I looked for the thickness of a film with (110) faces at which the band gap of CuBr (zinc blende) comes to 2.09 eV, within 0.04 eV, using RPBE in SIESTA. The crystal structures had been relaxed with PBEsol before these calculations. The setup allows runs at 4, 7.9, 11.9 and 15.8 Å and at no other settings.

I started at 11.9 Å, which gives 1.52 eV. Since the result is too low and a single run shows no direction, I ran 4 Å next. It gives 2.10 eV. The result is within the tolerance. The search is finished after two runs.